The aim is to find, among 10 crystals of space group P3m1, one with a minimum direct gap of 1.4 eV, within 0.1 eV. Candidates are calculated one by one with PBEsol in SIESTA 5.4.2. The crystal structures were relaxed beforehand with r2SCAN. Candidates with their known mean atomic mass:

| candidate | mean atomic mass (u) |
|---|---|
| YSc3Al2O9 | 28 |
| ScInO3 | 42 |
| Sn3TeSeS | 99 |
| SrAlSnH | 59 |
| LaLuO3 | 72 |
| YAgS2 | 65 |
| In3AsP2 | 80 |
| Si4GeC5 | 25 |
| AlGaInAs3 | 73 |
| Al5GaAs6 | 55 |

Earlier results for crystals of space group P3m1 suggest that a higher mean atomic mass usually comes with a smaller minimum direct gap. The search uses this.

1. For SrAlSnH, the first candidate, the minimum direct gap comes out as 1.2 eV.
2. Below the target. Al5GaAs6 has a lower mean atomic mass, 55 u, and gives 1.4 eV.

This is the crystal that was looked for, so the search ends.